Which strain along [100] under uniaxial stress gives ZrHfC2 (P4/mmm) a density of 9.89 g/cm³, within 0.02 g/cm³? We answer this with PET-OMAD-S calculations in UPET. We restrict the search to -4.5, -3, -1.5 and 0 %, since these are the only settings at which a run is possible.

The first run, at −4.5 %, gives 10.03 g/cm³. So far the result is too high. We know that stretching a crystal usually lowers its density. This points us to −3 %, and the run there gives 9.93 g/cm³. The value approaches the target but does not reach it. At −1.5 %, further along, we get 9.84 g/cm³. We find no setting within the tolerance. The results for −3 % and −1.5 % enclose the target, 9.89 g/cm³, and −3 % lies closest at 9.93 g/cm³. Drawing a straight line between the two, we estimate the target at about −2.3 %.